## A target maximum zone-centre phonon frequency without LO shift among crystals of space group P4/mmm that contain cobalt

The search covers 9 crystals of space group P4/mmm that contain cobalt. Target: a maximum zone-centre phonon frequency without LO shift of 293.0 cm⁻¹, within 5.0 cm⁻¹. Each candidate is calculated in turn, with LDA in the unnamed plane-wave code.

Earlier calculations give the mean nearest-neighbour distance of each candidate:

```
candidate    mean nearest-neighbour distance (Å)
Al3Co                                     2.4944
Al2CoNi                                   2.4315
Mn4FeCo3                                  2.3909
FeCo2Ni                                   2.4304
Sc2CoSn                                   2.7474
Sc2AlCo                                   2.7061
Mn4Co3Pt                                  2.4402
Al8Co3Ni4Rh                               2.4464
Sc2GaCo                                   2.6953
```

Among crystals of space group P4/mmm that contain cobalt, a larger mean nearest-neighbour distance mostly goes with a lower maximum zone-centre phonon frequency without LO shift. Earlier results show this. The choice of candidate follows it.

The search starts with Mn4FeCo3. The result is 314.9 cm⁻¹. The result is too high. Next is Al8Co3Ni4Rh, with a larger mean nearest-neighbour distance (2.4464 Å). It gives 404.8 cm⁻¹. Al8Co3Ni4Rh breaks the rule of thumb. Its result lies further from the target. So the mean nearest-neighbour distance is not all that counts. We are too high. A crystal with a larger mean nearest-neighbour distance should help. Sc2AlCo has 2.7061 Å and gives 290.4 cm⁻¹. This crystal fits the requirement. No further candidates are needed.